### Y2O3 (R-3c): matching a target density by varying the biaxial strain in the (0001) plane

We searched for the biaxial strain in the (0001) plane that gave Y2O3 (R-3c) a density of 5.18 g/cm³, within 0.01 g/cm³. The calculations used PET-OMAD-S in UPET. Runs were possible only at -1.5, -0.75, 0, +0.75 and +1.5 %.

We started at +1.5 %. The result was 5.16 g/cm³.

We had a value that was too low. The physics was clear: stretching a crystal usually lowers its density. So +0.75 % came next. Its result was 5.21 g/cm³.

The target of 5.18 g/cm³ fell between the results for +0.75 % and +1.5 %. These were neighbours among the settings. Neither came within the tolerance. The search found no setting. The nearest result was 5.16 g/cm³, for +1.5 %. A linear estimate put the target at about +1.20 %.